Which of 13 crystals that contain scandium has a volume per atom of 28.39 Å³, within 0.70 Å³? The volume per atom is calculated for one candidate at a time, with r2SCAN in VASP. The mean atomic mass of each candidate is already known:

| candidate | structure | mean atomic mass (u) |
|---|---|---|
| Sc2GaInN4 | Pmmm | 41.3 |
| LuScAlInO6 | R3 | 45.8 |
| ScGeSbTe2Se2 | I-4m2 | 93.2 |
| Sc2In2P3F3 | C2 | 46.9 |
| Sc2GeTe3Se | Imm2 | 89.2 |
| NaLiSc2Hf4O12 | Pm | 51.3 |
| Sc2Zr2O7 | Fd-3m | 34.9 |
| RbScTiO4 | I4mm | 34.6 |
| Ca2ScNbO6 | P4/mmm | 31.4 |
| LaLuSc2O6 | P4/mmm | 50.0 |
| YScN2 | P-3m1 | 40.5 |
| Sc6TlSnB2 | Fm-3m | 61.4 |
| LaScGe | I4/mmm | 85.5 |

The choice is guided by earlier results. In crystals that contain scandium, a higher mean atomic mass mostly comes with a larger volume per atom. First up: Sc2GaInN4, with a volume per atom of 11.33 Å³. Too low. We move to a higher mean atomic mass and pick ScGeSbTe2Se2 (93.2 u). The result is 28.05 Å³. The result matches 28.39 Å³ within the tolerance. The search among the crystals stops here.